The question is which of 10 films with (110) faces has an ionisation energy of 5.17 eV, within 0.05 eV. We calculate the ionisation energy with r2SCAN in GPAW 26.7.0, one candidate at a time. The crystal structures were relaxed beforehand with PBE, a different method from the one used for these values. For each candidate, the band gap is known from previous calculations, as listed below.

| candidate | crystal structure | film | band gap (eV) |
|---|---|---|---|
| SiC(110) | zinc blende | 9.3 Å, H-capped | 2.4 |
| LiAgSi4N6(110) | – | 9 Å, Ag at the surface | 2.3 |
| Si(110) | Ia-3 | 7.1 Å, H-capped | 1.3 |
| CdTe(110) | zinc blende | 11.7 Å | 1.7 |
| In2SbP(110) | – | 8 Å, Sb at the surface | 0.9 |
| Ga5Sb2As3(110) | – | 10 Å, Sb at the surface | 0.6 |
| LiSi2N3(110) | – | 9 Å, Li at the surface | 4.2 |
| BN(110) | zinc blende | 16.6 Å | 3.1 |
| SiGe(110) | zinc blende | 15.9 Å, H-capped | 1.1 |
| GaP(110) | zinc blende | 7.8 Å | 1.6 |

Within films with (110) faces, earlier results link a larger band gap to a higher ionisation energy in most cases. This relation shapes the choice of candidates.

1. The first candidate is BN(110), and its ionisation energy comes out as 6.95 eV.
2. The target lies lower, so we went to a crystal with a smaller band gap: In2SbP(110), at 0.9 eV, which gives 4.50 eV.
3. Drawing a straight line through the last two results, we expect the target at a band gap of roughly 1.5 eV. GaP(110), with 1.6 eV, is the nearest remaining candidate and gives 5.66 eV.
4. The last two results define a straight line that reaches the target at a band gap of about 1.3 eV. Among those left, Si(110) is closest (1.3 eV), and its result is 4.83 eV.

After four runs, we stop here without a suitable crystal. To meet the target of 5.17 eV, the band gap should lie between 1.3 eV and 1.6 eV, as both our results and the search rule indicate. No remaining candidate has band gap in that interval. The closest we came was Si(110), with 4.83 eV.